# Which of the crystals of space group R-3m reaches a given minimum direct gap

Which of 12 crystals of space group R-3m has a minimum direct gap of 3.218 eV, within 0.100 eV? This is answered by calculating the minimum direct gap of one candidate at a time, with LDA in VASP 6.6.1. The table below lists the formation energy of each candidate, taken from earlier calculations.

```
candidate  formation energy (eV/atom)
SrCdO2                        -2.2065
RbKGe2O3                      -1.7312
SrCaS2                        -2.3231
NaSbF4                        -2.6336
NaBiF4                        -2.7137
Ge5SnN8                       -0.2508
ZrGe5N8                       -0.4585
Sc3InN4                       -1.7219
LiICl2                        -0.9764
GeC                            0.4745
MgZnO2                        -2.3788
AgBiF4                        -2.0538
```

Among crystals of space group R-3m, earlier results suggest that the minimum direct gap mostly falls as the formation energy rises. The search uses this to choose the next candidate.

1. The first candidate is Ge5SnN8, and its minimum direct gap comes out as 1.520 eV.
2. That is below the target. The next candidate therefore has a lower formation energy: AgBiF4, at -2.0538 eV/atom, which gives 2.155 eV.
3. To bring the result up, the search picks a crystal with a lower formation energy: NaBiF4 (-2.7137 eV/atom). It gives 4.444 eV.
4. A linear estimate from the last two results places the target near a formation energy of -2.3603 eV/atom. The closest remaining candidate is MgZnO2, at -2.3788 eV/atom. It gives 3.194 eV.

This is the crystal that was looked for, found after four runs.